## Tuning the volume per atom of AlPS4 (P-42c) by biaxial strain in the (001) plane

At which biaxial strain in the (001) plane does the volume per atom of AlPS4 (P-42c) come to 23.543 Å³, within 0.020 Å³? Calculations with PBE+D3(BJ) in VASP answer this. Runs are available only at the following settings: 0, +0.8, +1.6 and +2.4 %.

At 0 %, the starting point, the result is 23.314 Å³. Going to +0.8 % is the natural next step, because the value is too low and stretching a crystal usually gives it more volume. The run at +0.8 % gives 23.431 Å³. From a straight line through the two latest results, the target should be reached at roughly +1.57 %. At +1.6 %, the nearest setting available, the result is 23.545 Å³. That is within the tolerance, so the search ends here.